Calculations with PBE in VASP 6.6.1 are used to find a biaxial strain in the (10-10) plane for MoP (WC type). At that setting, the density should equal 7.508 g/cm³ within 0.010 g/cm³. Only the settings -3, -2, -1 and 0 % can be computed. Values between them are not available.

We begin at 0 %. The result is 7.251 g/cm³.

The current value is too low. We recall that stretching a crystal usually lowers its density. This points to -1 % as the next setting, and the calculation gives 7.338 g/cm³.

Drawing a straight line through the last two points, we expect the target near -3.0 %. The run at -3 %, the nearest setting, gives 7.507 g/cm³.

This is within the tolerance. No further run is needed.